Search over share of K replaced by Rb for a prescribed volume per atom of K3TaO8 (I-42m)

The question is at which share of K replaced by Rb the volume per atom of K3TaO8 (I-42m) equals 15.38 Å³, to within 0.08 Å³. It is answered by PBEsol calculations carried out in Quantum ESPRESSO 7.5. Runs are available only at the following settings: 0, 33.3, 66.7 and 100 %.

At 66.7 %, the calculated value is 15.89 Å³.

The value is too high, and the direction of change is not yet known. A second run at 0 % gives 14.90 Å³.

A straight line through the two most recent results crosses the target at approximately 32 %. Calculated at 33.3 %: 15.39 Å³.

The search is terminated: the tolerance is satisfied after three runs.

All runs described above are listed below in order of execution.

```json
[
  {"share replaced (%)": 66.7, "volume per atom (Å³)": 15.89},
  {"share replaced (%)": 0, "volume per atom (Å³)": 14.90},
  {"share replaced (%)": 33.3, "volume per atom (Å³)": 15.39}
]
```